I search for the pressure that brings the Fermi velocity of GaNiCuPd (F-43m) to 5.71 ×10⁵ m/s ± 0.01 ×10⁵ m/s, calculating with LDA in Elk 10.4.9. The crystal structures were relaxed beforehand with PBE. The settings I can compute are limited to 0, 2.5, 5 and 10 GPa.

Starting at 2.5 GPa, I get 5.59 ×10⁵ m/s.
The value falls short of the target. With only one run I cannot tell which way to go, so I try 5 GPa, which gives 5.63 ×10⁵ m/s.
From a straight line through the last two points, the target lies at roughly 10.0 GPa. I use 10 GPa and get 5.72 ×10⁵ m/s.
The value is close enough to 5.71 ×10⁵ m/s, so I end the search after three runs.